The target here is an ionisation energy of 6.1 eV for BeTe (wurtzite), accepted within 0.1 eV. Runs at different values of the thickness of a film with (11-20) faces are calculated with HSE06 in VASP until one meets it. The crystal structures used here were relaxed beforehand with PBE. The set of settings for which runs can be carried out is fixed to 4, 8, 12 and 16 Å.

Starting at 12 Å, the calculation returns 5.8 eV.

This is below the target, and a single run does not show which way to move, so a second run is made at 4 Å. It gives 6.5 eV.

Since the results at 4 Å and 12 Å lie on either side of the target, the next run is placed between them, at 8 Å. It gives 6.1 eV.

With this result inside the tolerance, the workflow stops, having used three runs in total.

The table below lists every run described above, in the order in which it was made.

| thickness (Å) | ionisation energy (eV) |
|---|---|
| 12 | 5.8 |
| 4 | 6.5 |
| 8 | 6.1 |